A screen of films with (0001) faces by ionisation energy

Which of 12 films with (0001) faces has an ionisation energy of 4.5 eV, within 0.2 eV? The ionisation energy is calculated for one candidate at a time, with PBE in GPAW 26.7.0. Before these calculations, all structures were relaxed with PBEsol.

Earlier calculations give the band gap for every candidate, as shown in the table.

```
candidate       crystal structure             film  band gap (eV)
Al2O3(0001)                  R-3c            6.5 Å            5.1
Ge(0001)                 P6_3/mmc  6.6 Å, H-capped            0.8
SiO2(0001)                 P3_121            5.4 Å            3.6
Mg2Pt3O8(0001)               R-3m            4.8 Å            1.6
GeO2(0001)                 P3_221            9.5 Å            3.6
GaInO3(0001)                  R-3           18.8 Å            1.8
SnO2(0001)                 P3_221           10.4 Å            1.8
Li2MnO2(0001)               P-3m1           15.7 Å            0.2
TiZnO3(0001)                  R-3            9.2 Å            3.2
LiNbO3(0001)                  R-3           18.9 Å            4.0
Bi(0001)                     R-3m            3.9 Å            0.4
Lu2S3(0001)                  R-3c           12.0 Å            2.2
```

Within films with (0001) faces, those with a larger band gap have mostly shown a higher ionisation energy in earlier results, and this guides the search.

First in line is GeO2(0001), with a calculated value of 8.2 eV. The result lies above the target. The next candidate therefore has a smaller band gap: Ge(0001), at 0.8 eV, which gives 4.5 eV. This crystal meets the target within the tolerance, which ends the search after two runs.